### Effective hole mass of H2C4SN (P2_1/c) as a function of pressure

For H2C4SN (P2_1/c), the effective hole mass is to be brought to 1.77 mₑ, within 0.04 mₑ, by choice of pressure. Each run is a calculation with r2SCAN+D3(BJ) in the unnamed code. Only the following settings are available for calculation: 0, 2, 4 and 6 GPa.

Starting at 0 GPa gives 2.50 mₑ. The first run, made at the end of the available range, gave too high a value. This leaves the settings on one side only. Of these, 2 GPa is next, and it yields 2.02 mₑ. The last step went the right way but not far enough, so the next run is at 4 GPa, further on. It gives 1.76 mₑ. The result lies within the tolerance, and the search stops here, after three runs.